For TaAgO3 (Fd-3m), the biaxial strain in the (110) plane was sought at which the density equals 7.80 g/cm³ to within 0.02 g/cm³, using the unnamed code with r2SCAN. Only the settings -2.4, -1.2, 0, +1.2 and +2.4 % can be used for the runs.

At 0 %, the first calculation yielded 7.92 g/cm³.
It is known that stretching a crystal usually lowers its density. Because the current value is too high, +2.4 % was chosen next, and it yielded 7.68 g/cm³.
A straight line through the last two runs reaches the target at about +1.2 %. The nearest available setting, +1.2 %, gave 7.80 g/cm³.
This lies within the tolerance, and the search was completed.

The following table collects every run described in this section, ordered as they were made.

| strain (%) | density (g/cm³) |
|---|---|
| 0 | 7.92 |
| 2.4 | 7.68 |
| 1.2 | 7.80 |